For NaScAg2As2 (P-62m), we search for the share of As replaced by P that gives a maximum zone-centre vibration frequency of 237.01 cm⁻¹, with a tolerance of 3.00 cm⁻¹. The calculations use PET-MAD-S 1.6 in UPET 0.3.1. You can pick from 0, 33.3, 50, 83.3 and 100 %, and no other settings are possible for the runs.

Starting at 50 %, we obtain 281.62 cm⁻¹. The value is above the target, but from a single run we cannot tell the direction. A second run at 83.3 % gives 292.06 cm⁻¹.

Wrong direction. The next setting, 33.3 %, lies on the other side and gives 268.40 cm⁻¹. We moved in the right direction but are not there yet. The next run, further on at 0 %, gives 238.51 cm⁻¹. That is close enough to 237.01 cm⁻¹, and the search ends after four runs.